**Target volume per atom of Ca2Sc2As2C (P-6m2): scan over strain along [0001] under uniaxial stress**

The aim was to find the strain along [0001] under uniaxial stress at which the volume per atom of Ca2Sc2As2C (P-6m2) reached 23.646 Å³, within 0.030 Å³. This was answered with PET-MAD-S 1.6 calculations in UPET. The set of settings was fixed in advance at 0, +1.2, +2.4 and +3.6 %, so runs could be made at these values only.

The run at 0 % came first and gave 23.312 Å³. The result up to this point was too low, and stretching a crystal usually gives it more volume. The search therefore went on with +1.2 %, which gave 23.489 Å³.

A linear estimate from the last two runs put the target at about +2.3 %. The run was made at +2.4 %, the nearest available, and gave 23.657 Å³. The result fell within the tolerance, and no further runs were needed.